In this example we ask at which biaxial strain in the (0001) plane the density of Mg3ZnO4 (R-3m) reaches 4.45 g/cm³, within 0.01 g/cm³. We answer the question with calculations using PBE in VASP. In the present case, a calculation can be run at -3, -2, -1 and 0 % only.

At 0 %, the calculated value is 4.31 g/cm³. The current value is too low. From physics we expect the following: stretching a crystal usually lowers its density. Following this, we continue with -1 % and obtain 4.38 g/cm³. Assuming a straight line through the two most recent points, we expect the target at about -2.0 %. The run at -2 %, the nearest available setting, gives 4.45 g/cm³. With this result the target is met within the tolerance. In total the search required three runs.